Screening crystals with the rock-salt structure for a target longitudinal speed of sound

I am looking for a crystal among 11 crystals with the rock-salt structure whose longitudinal speed of sound is 5.65 km/s, give or take 0.20 km/s. Each candidate is calculated separately with PBE in Quantum ESPRESSO 7.5. I collected the mean nearest-neighbour distance of the candidates from earlier calculations in the following table.

\begin{tabular}{lr}
\hline
candidate & mean nearest-neighbour distance (Å) \\
\hline
TlBr & 3.377 \\
MgTe & 2.988 \\
NaCl & 2.851 \\
RbF & 2.868 \\
SrTe & 3.356 \\
KI & 3.579 \\
CaTe & 3.196 \\
MgS & 2.614 \\
ScS & 2.609 \\
BaTe & 3.535 \\
GaN & 2.135 \\
\hline
\end{tabular}

Earlier results for crystals with the rock-salt structure show that those with a larger mean nearest-neighbour distance mostly have a lower longitudinal speed of sound. This relation guides the choice among the candidates.

I began with MgTe. Its longitudinal speed of sound comes out as 4.31 km/s. The value lies below the target, which points to a smaller mean nearest-neighbour distance. The next candidate is MgS, with 2.614 Å, and it yields 7.40 km/s. Linear estimate from the last two results: a mean nearest-neighbour distance of about 2.826 Å. Nearest remaining candidate: NaCl, with 2.851 Å. Result: 4.51 km/s. I stopped the search at this point. According to the results so far and the rule that guided the selection, a suitable crystal would need a mean nearest-neighbour distance between 2.614 Å and 2.851 Å. No remaining candidate on my list meets that condition. The nearest I reached was 4.51 km/s, for NaCl, over three runs in total.